# Finding the biaxial strain in the (001) plane that gives Sc2GeTe2Se2 (I-4m2) a chosen effective hole mass

At which biaxial strain in the (001) plane does the effective hole mass of Sc2GeTe2Se2 (I-4m2) reach 0.257 mₑ, within 0.005 mₑ? We answer this with r2SCAN calculations in VASP 6.6.1. The setting must come from the list -2, -1, 0, +1 and +2 %, as these are the only values at which a run is possible.

The first run, at 0 %, gives 0.220 mₑ. The result lies below the target. Since a single run does not show the direction, we try +2 % next and obtain 0.268 mₑ. Since the target falls between the values at 0 % and +2 %, the next run goes to +1 %, which lies between them. We obtain 0.243 mₑ. Between the neighbouring settings +1 % and +2 % the result passes the target of 0.257 mₑ, but neither of them lands within the tolerance. The nearest result belongs to +2 % and equals 0.268 mₑ. A straight line through both results meets the target at roughly +1.6 %.